This search goes through 13 crystals of space group Imm2 to find a volume per atom of 30.55 Å³, within 0.70 Å³. We calculate the volume per atom with PET-MAD-S 1.6 in UPET for one crystal at a time.

Each candidate comes with a known mean atomic mass, as listed below:

| candidate | mean atomic mass (u) |
|---|---|
| Al2Ga3Sb5 | 87 |
| In5Sb2As3 | 104 |
| InSbTe2Se | 114 |
| Al2In3Sb3As2 | 91 |
| B3AsN2 | 23 |
| SiGe2Sn | 73 |
| Al2GaBi2P | 95 |
| SnPb4SeS4 | 115 |
| NbAlO4 | 31 |
| TaNbC2 | 74 |
| TaNbTeC | 103 |
| Ge3Sn3N8 | 49 |
| Mg4CdSe4S | 56 |

Earlier results for crystals of space group Imm2 guide the search. In these crystals, the volume per atom is mostly larger when the mean atomic mass is higher. We begin with Mg4CdSe4S and obtain 26.07 Å³. The result lies below the target. We therefore turn to SiGe2Sn, whose mean atomic mass of 73 u is higher, and obtain 25.01 Å³. With SiGe2Sn, the result departs from the target despite the rule of thumb, so the mean atomic mass alone does not settle it. Since the value is too low, we choose Al2GaBi2P, with a higher mean atomic mass of 95 u. The calculation gives 27.81 Å³. This is too low, so the next candidate has a higher mean atomic mass: In5Sb2As3, with 104 u. It gives 30.87 Å³. This value meets the target of 30.55 Å³, so the search has found its crystal.